### Search among crystals that contain tellurium for a given maximum zone-centre phonon frequency without LO shift

The question is which of 12 crystals that contain tellurium has a maximum zone-centre phonon frequency without LO shift of 836.8 cm⁻¹, within 30.0 cm⁻¹. The maximum zone-centre phonon frequency without LO shift is calculated for one candidate at a time with PET-OMAD-S in UPET. Known in advance, the mean atomic mass of the candidates is shown below.

| candidate | mean atomic mass (u) |
|---|---|
| MoTeO6 (P4/mmm) | 39.94 |
| ZnAg2GeTe4 (I-4) | 108.02 |
| MoTeS (F-43m) | 85.20 |
| Zn2HgTeSe2 (P3m1) | 102.82 |
| Na6GeTe (Pmmm) | 42.27 |
| Na2Cu2TeSe (P4mm) | 63.27 |
| Sc2TeS2 (Immm) | 56.33 |
| Mg5CdTe3S3 (P3m1) | 59.41 |
| Zn2TeSe (R-3m) | 84.33 |
| CdAg2GeTe4 (I-42m) | 113.90 |
| CdSnTeSe (P4/mmm) | 109.42 |
| CrMo2TeO12 (I4mm) | 35.22 |

Earlier results for crystals that contain tellurium show that those with a higher mean atomic mass mostly have a lower maximum zone-centre phonon frequency without LO shift, and this guides the choice.

The first candidate is MoTeS, with a maximum zone-centre phonon frequency without LO shift of 424.3 cm⁻¹. The value lies below the target, so the search turns to a lower mean atomic mass and takes Na6GeTe, at 42.27 u. This gives 243.8 cm⁻¹. Contrary to expectation, the value for Na6GeTe is further from the target, showing that the mean atomic mass is not the only factor. The search continues from here. Since the result is below the target, the next candidate has a lower mean atomic mass. The choice is CrMo2TeO12 (35.22 u), which gives 1016.5 cm⁻¹. According to a straight line through the last two points, a mean atomic mass of about 36.86 u should meet the target. The closest remaining choice, MoTeO6 at 39.94 u, gives 831.7 cm⁻¹. Here the search stops, since this crystal meets the target within the tolerance.